The aim here is to find the biaxial strain in the (0001) plane at which the mean nearest-neighbour distance of Ta2NbN3 (P-62m) equals 2.2126 Å to within 0.0007 Å. The calculations use PET-MAD-S 1.6 as implemented in UPET 0.3.1. Calculations are available only at -1.5, -1, -0.5 and 0 %.

A first calculation at 0 % yields 2.2176 Å.
It is known that stretching a crystal usually moves its atoms apart. Given a result that is too high, the search continued with -0.5 %, which gave 2.2125 Å.
The value falls within the tolerance, which ends the search after two runs.